We're looking among 13 crystals that contain yttrium for one with a band gap of 4.4 eV, give or take 0.2 eV. Each candidate is calculated with PBEsol in GPAW, one after the other. We can start from what earlier calculations tell us, namely the mean nearest-neighbour distance of each candidate:

```
candidate        mean nearest-neighbour distance (Å)
YAlO3 (Imma)                                   1.958
YZn5 (P6/mmm)                                  2.627
YSnSbS4 (I-4m2)                                2.695
RbYCdN2 (Ima2)                                 2.404
Y2HfO5 (Cmcm)                                  2.108
YRe2SiB (Cmcm)                                 2.256
LaYSc2O6 (R3)                                  2.135
YScN2 (P3m1)                                   2.179
KYSO (Pmm2)                                    2.399
YAl2Si2 (P-3m1)                                2.583
Y3InN (Pm-3m)                                  2.574
Y4CdHg3 (Im-3m)                                3.180
YSc2InO6 (R32)                                 2.067
```

Among crystals that contain yttrium, a larger mean nearest-neighbour distance has mostly gone with a smaller band gap in earlier results, so we can use the mean nearest-neighbour distance as a guide.

For the first run we take RbYCdN2 and get 0.3 eV.

We're under the target, so the next candidate should have a smaller mean nearest-neighbour distance. YAlO3 has 1.958 Å, and it comes out at 4.4 eV.

This result falls within the tolerance, which makes this crystal the one being looked for.